Using LAK in VASP, we look for a crystal with a band gap of 3.4 eV, within 0.1 eV, among 12 crystals that contain oxygen. The candidates are calculated one by one.

We start from the formation energy of each candidate, which earlier calculations provide. The values are collected below.

| candidate | structure | formation energy (eV/atom) |
|---|---|---|
| LiTaO3 | R3c | −3.06 |
| SrSnB2O6 | R-3 | −2.71 |
| BaTi2PbO6 | Pmm2 | −3.05 |
| CdMoSnO6 | P312 | −1.88 |
| Cs2TaNbO6 | Fm-3m | −2.63 |
| Hf2TiSnPb4O12 | I4mm | −2.59 |
| ScInO3 | P3m1 | −2.81 |
| KTaO3 | cubic perovskite | −3.04 |
| NbBiO4 | I4_1/amd | −2.21 |
| RbLiSO | P3m1 | −1.15 |
| SrIr2PbO6 | P-6m2 | −1.38 |
| BaTaSbO6 | F-43m | −2.67 |

Among crystals that contain oxygen, earlier results show the band gap mostly falling as the formation energy rises: a higher formation energy usually means a smaller band gap. This guides the search.

1. First we calculate RbLiSO and obtain 1.0 eV.
2. Too low. Next is NbBiO4, whose formation energy is lower, at −2.21 eV/atom. Its result is 3.4 eV.

That is close enough to the target of 3.4 eV, so the search ends with this crystal after two runs.